Biaxial strain in the (0001) plane needed for a chosen mean nearest-neighbour distance in ZnS (wurtzite)

We look for the biaxial strain in the (0001) plane at which ZnS (wurtzite) has a mean nearest-neighbour distance of 2.349 Å. A deviation of up to 0.001 Å is accepted. Each run is a revPBE+D3(BJ) calculation with SIESTA 5.4.2. Runs can be done at 0, +1, +2 and +3 % and nowhere else. Any answer has to come from one of these settings.

The first run, at 0 %, gives 2.339 Å.
The search stands at a value that is too low. It is known that stretching a crystal usually moves its atoms apart. Following that, the next setting is +1 %. It gives 2.349 Å.
This meets the target. At +1 %, the value is 2.349 Å, after two runs in total.